### Biaxial strain in the (100) plane and the band gap of ZrSiO4 (I4_1/amd)

We seek the biaxial strain in the (100) plane at which ZrSiO4 (I4_1/amd) has a band gap of 4.371 eV, within 0.020 eV. The answer comes from PBE calculations in Quantum ESPRESSO. The calculations can be done at -1.5, 0, +1.5 and +3 % only.

The search begins at 0 %, with a result of 4.598 eV. The value is too high. A single run gives no direction, so we try +1.5 %. The result is 4.483 eV.

A linear estimate from the last two runs points to about +3.0 %. We run the closest setting, +3 %, and get 4.372 eV. The result lies within the tolerance. No further runs are needed.